The question was at which strain along [001] under uniaxial stress the density of LaAlO3 (I4/mcm) reaches 6.53 g/cm³, to within 0.01 g/cm³. I've tried to answer it with PET-MAD-S 1.6 calculations in UPET. I should mention that I'm limited to -3, -1.5, 0, +1.5 and +3 %, and runs at any other setting aren't possible.

A first calculation at 0 % came out at 6.58 g/cm³. Because stretching a crystal usually lowers its density, a value that is too high tells you which side of the range to search. I therefore went to +1.5 % and got 6.53 g/cm³. That falls within the tolerance, so no further runs were needed.